Calculations with PET-OMAD-S in UPET 0.3.1 were used to find the biaxial strain in the (001) plane that brought the in-plane stress of AlCuTe2 (I-42d) to -0.834 GPa, within 0.200 GPa. Settings available for the runs: -3, -1.5, +1.5 and +3 %. Nothing in between could be run.

The series began at +3 %, with a result of 1.788 GPa. So far the result was too high. It is known that more stretching needs more tensile stress. On that basis +1.5 % was chosen next. It gave 0.892 GPa.

From a straight line through the last two points, the target lay at about -1.4 %. At -1.5 %, the nearest available setting, the result was -0.925 GPa. The search ended here, since the result was inside the tolerance. Total: three runs.